For Zn4CdS5 (I-4m2), a minimum direct gap of 1.634 eV is targeted, with a tolerance of 0.020 eV. The biaxial strain in the (110) plane is varied, and each setting is calculated with PBE in Quantum ESPRESSO. The available runs cover the settings 0, +1, +2 and +3 %. No other setting can be run.

At 0 %, the result is 1.673 eV. The first run was made at an extreme setting. Its result was too high. This left only the settings on one side as candidates. The next choice was +1 %, which gave 1.597 eV. No available setting gives a result within the tolerance. The target of 1.634 eV is bracketed by the neighbouring settings 0 % and +1 %. Of these, +1 % comes closest, with 1.597 eV. A straight line through the two results meets the target at roughly +0.5 %.